## Picking a crystal by mean nearest-neighbour distance among crystals of space group I-4

Among 11 crystals of space group I-4, I looked for one with a mean nearest-neighbour distance of 2.3742 Å, give or take 0.0100 Å. Each candidate was calculated separately with MS1 in VASP.

For each candidate, the mean atomic mass is already available:

```
candidate   mean atomic mass (u)
Be2SiSnSb4                 81.48
MgGa2Se4                   68.52
Si9Ge                      32.54
Cd2SnPbP4                  84.33
Be2SiSnAs4                 58.06
Si9Sn                      37.15
ZnCuAgSnS4                 60.47
MgGa2Te4                   96.31
Si9C                       26.48
Cu2ZnSnS4                  54.93
Cd2SiGeP4                  56.18
```

What helps here is that, in earlier results for crystals of space group I-4, a higher mean atomic mass has mostly come with a larger mean nearest-neighbour distance. So the mean atomic mass can guide which one to check.

The first candidate is Cu2ZnSnS4, and its mean nearest-neighbour distance comes out at 2.3304 Å.

Too low. Moving to a higher mean atomic mass, the next candidate is Be2SiSnAs4 (58.06 u), which gives 2.3200 Å.

Be2SiSnAs4 went in the opposite direction to what the mean atomic mass suggested, so the mean atomic mass is only a rough guide. Since the result is below the target, I picked a crystal with a higher mean atomic mass, MgGa2Se4 with 68.52 u, and got 2.4502 Å.

Drawing a straight line through the previous two points, the target should be near a mean atomic mass of 62.41 u. The nearest remaining candidate is ZnCuAgSnS4, at 60.47 u, which gives 2.3679 Å.

This crystal fits 2.3742 Å, which means the search is over after four runs.